The share of Hf replaced by Ti required for a target lattice parameter c of Hf3Te2 (I4/mmm)

For Hf3Te2 (I4/mmm), the share of Hf replaced by Ti is sought at which the lattice parameter c comes to 18.2102 Å within 0.0100 Å. The runs use r2SCAN+rVV10 in the unnamed plane-wave code. Calculations are available only at the following settings: 0, 3.7, 6.67 and 16.67 %.

A first run is made at 16.67 %. It gives 18.0601 Å. Because the first setting lay at the limit of the range and the value came out too low, only one side is left to search. The run at 6.67 % gives 18.1656 Å. A straight line through the last two runs reaches the target at about 2.4 %. The nearest available setting, 3.7 %, gives 18.2111 Å. The result meets the target of 18.2102 Å within the tolerance, so no further run is needed. The search took three runs.

The runs appear in the table below in the order in which they were carried out.

```
share replaced (%)    c (Å)
16.67               18.0601
6.67                18.1656
3.7                 18.2111
```